The aim is to find the biaxial strain in the (001) plane at which the volume per atom of TaSiSnC (Pmm2) reaches 16.714 Å³ within 0.040 Å³. Each run uses PBE in CP2K. Only the settings -2.4, -1.6, -0.8 and 0 % are available for calculation.

The search starts at 0 %, which gives 17.200 Å³.

The search has so far given a value that is too high. We used the fact that stretching a crystal usually gives it more volume to choose the next setting. That setting is -1.6 %. The result is 16.791 Å³.

The last step moved toward the target without reaching it. Going further, the run at -2.4 % gives 16.582 Å³.

The search ends without a setting that meets the tolerance. The two neighbouring settings -2.4 % and -1.6 % bracket the target of 16.714 Å³. Their results both lie outside the tolerance. The closest result is 16.791 Å³, obtained with -1.6 %. Interpolating linearly between them gives about -1.89 %.